We have 12 crystals that contain indium. We want one with a mean nearest-neighbour distance of 1.1542 Å, give or take 0.0200 Å. Each candidate is calculated separately with PBE+D3(BJ) in GPAW 26.7.0. We already know the mean atomic mass of each candidate. They are shown in the table below.

```
candidate    structure  mean atomic mass (u)
GaIn3Te4          P3m1                 115.6
InH3O3          P2_1/c                  23.7
InSb3Te3Se3         Pm                 110.0
In2Te2S           R-3m                 103.4
Ga4In4Se5S3         Pm                  76.8
In6TeSe2S3          Cm                  89.2
ZnIn2Ag2S5        P3m1                  67.1
In6SbAs2P3        P31m                  87.8
Ga5InSe6            Cm                  78.1
GaIn2Se4          P3m1                  87.9
LuInCu2        Heusler                 104.2
InCuSe2          P-4m2                  84.1
```

We can use earlier results for crystals that contain indium. In these, a higher mean atomic mass usually comes with a larger mean nearest-neighbour distance. So the mean atomic mass helps us choose.

Our first choice is LuInCu2. For it we obtain 2.7994 Å.

The result is above what we want. We turn to InH3O3, which has a lower mean atomic mass of 23.7 u. Its calculation gives 1.1589 Å.

This is the crystal we were looking for. The search stops here.